**Share of S replaced by Se as a route to a target band gap in LaSO (Cmce)**

For LaSO (Cmce), we seek the share of S replaced by Se at which the band gap comes to 0.398 eV within 0.050 eV, using PBEsol calculations in VASP. Calculations are available only at 0, 25, 50, 75 and 100 %, so the answer must be chosen from these settings.

At 0 %, the starting point, the result is 1.374 eV.

The opening run, at the outermost setting, returned a value that is too high. The remaining candidates all lie on one side of it, so 50 % follows, with a result of 0.852 eV.

A linear estimate from the last two results puts the target at about 93 %, so the run is made at 100 %, the closest setting available, and gives 0.419 eV.

This agrees with the target of 0.398 eV within the tolerance, so the search ends after three runs.

All runs discussed so far are collected in the following table in chronological order.

```json
[
  {"share replaced (%)": 0, "band gap (eV)": 1.374},
  {"share replaced (%)": 50, "band gap (eV)": 0.852},
  {"share replaced (%)": 100, "band gap (eV)": 0.419}
]
```